## The lattice parameter c of SrZrCo2O6 (P4/mmm) as a function of pressure

This exercise finds the pressure giving SrZrCo2O6 (P4/mmm) a lattice parameter c of 7.541 Å, within 0.007 Å. All runs are optB88-vdW calculations in SIESTA 5.4.2. Only the settings 0, 3, 6, 9 and 12 GPa are available for runs.

We start at 0 GPa and obtain 7.621 Å.

The value so far is too high. Since pressure usually shortens the lattice parameters, the next run uses 6 GPa. It gives 7.542 Å. The value is close enough to the target, so the search ends after two runs.